# The volume per atom of Sr2MnO3 (C2/c) as a function of biaxial strain in the (001) plane

Calculations with PET-OMat-S, done in UPET, are used to find the biaxial strain in the (001) plane at which the volume per atom of Sr2MnO3 (C2/c) comes to 16.41 Å³, within a tolerance of 0.04 Å³. For reference, the available settings are -2, -1, 0, +1 and +2 %, and no others.

The first run, at 0 %, gives 16.49 Å³. It is known that stretching a crystal usually gives it more volume. With the current value too high, the next setting to try is -2 %, which yields 16.15 Å³. With the target bracketed by -2 % and 0 %, the next setting is -1 %. It yields 16.31 Å³. The search ends without a match. The target of 16.41 Å³ lies between the results for -1 % and 0 %, two neighbouring settings, but neither is within the tolerance. The closest is 0 %, with 16.49 Å³. A straight line between the two results reaches the target at about -0.4 %.